Using PBEsol in VASP 6.6.1, we calculate the electron affinity of 11 films that contain aluminium one by one until one reaches 4.71 eV, within 0.08 eV. The following table collects the band gap of the candidates from earlier calculations.

```
candidate            crystal structure                     film  band gap (eV)
Al2GaP2N(11-20)                   P3m1                    5.5 Å           0.63
AlAs(11-20)                   wurtzite                   12.0 Å           1.50
AlGa4N5(100)                       I-4                    3.5 Å           1.04
GaAlAs2(11-20)                     R3m                   18.0 Å           0.81
AlTlAsP(11-20)                    P3m1                   12.3 Å           0.48
Sc2Al4Ga3N9(010)                     –  14 Å, Sc at the surface           1.47
Al2Ga5In3N10(11-20)                  –   8 Å, Al at the surface           1.00
AlGa2P3(100)                      Imm2                    7.7 Å           1.18
Al2In2AsN3(010)                     Cm                    3.5 Å           1.87
AlBN2(11-20)                      P3m1                    7.1 Å           2.47
AlGaInP3(11-20)                   P3m1                    7.9 Å           1.27
```

To choose among the candidates, we use what earlier results for films that contain aluminium show: a larger band gap mostly comes with a smaller electron affinity. The first candidate is AlAs(11-20), with an electron affinity of 3.93 eV. The value is too low. A smaller band gap should help, so Al2Ga5In3N10(11-20) (1.00 eV) is next. Its result is 4.55 eV. A linear estimate through the last two results gives a band gap of about 0.87 eV. Next is GaAlAs2(11-20), with 0.81 eV, the closest among the remaining candidates. The result is 4.32 eV. With GaAlAs2(11-20) the value moved away from the target. The band gap is a useful guide but not a complete one, so we continue. Since the result lies below the target, we turn to a crystal with a smaller band gap. This is Al2GaP2N(11-20), at 0.63 eV, and it gives 4.75 eV. That is within the tolerance of the target, and this crystal is the one we wanted.